Which of 11 crystals that contain tellurium has a minimum direct gap of 1.015 eV, within 0.100 eV? Calculations in GPAW with HSE06@PBE answer this, one candidate after another. All structures had already been relaxed with PBE+D3(BJ). This is a different method from the one used for the values. The following table gives one known value per candidate, the mean atomic mass.

```
candidate           mean atomic mass (u)
ZnSnTe2 (R3m)                      109.8
InTe (P6_3/mmc)                    121.2
W2TeSe3 (P-3m1)                    122.0
MgTe (rock salt)                    76.0
Mo4TeSeS6 (Pm)                      65.2
Bi2Sb2Te5Se (Cm)                   137.8
WMoTe4 (C2/m)                      131.7
CdMoTeO6 (P-42_1m)                  48.0
W2Mo2TeSe7 (P3m1)                  103.3
Mo2TeSe2S (P3m1)                    84.9
Bi2Sb2Te5Se (Pm)                   137.8
```

Within crystals that contain tellurium, crystals with a higher mean atomic mass mostly show a smaller minimum direct gap. This comes from earlier results. It guides which candidate we try.

The search begins with Mo2TeSe2S, which gives 1.945 eV. The value is too high. We therefore choose a crystal with a higher mean atomic mass. That crystal is ZnSnTe2, with 109.8 u. It gives 0.379 eV. A straight line through the last two results puts the target at a mean atomic mass of about 99.7 u. Among the remaining candidates, W2Mo2TeSe7 comes nearest, at 103.3 u. It gives 1.856 eV. The search ends here without a match. The results so far, together with the rule that guided the search, place the wanted mean atomic mass between 103.3 u and 109.8 u. None of the untried candidates has a mean atomic mass in that range. The closest result was that of ZnSnTe2, at 0.379 eV.